Target: a volume per atom of 13.91 Å³ for Ti2AlC (P6_3/mmc), within 0.01 Å³. Setting varied: strain along [1-100] under uniaxial stress. Method: SevenNet-0 in SevenNet. The data set covers -3, -2, -1 and 0 % and no other settings.

The first run, at 0 %, gives 13.96 Å³.
The current value is too high. The next setting is -2 %, because stretching a crystal usually gives it more volume. The result is 13.86 Å³.
By a straight line through the last two points, the target lies at about -1.0 %. Nearest setting: -1 %. Result: 13.91 Å³.
This is within the tolerance. The search ends here.

The runs are listed here in the order they were made.

\begin{tabular}{lr}
\hline
strain (\%) & volume per atom (Å³) \\
\hline
0 & 13.96 \\
-2 & 13.86 \\
-1 & 13.91 \\
\hline
\end{tabular}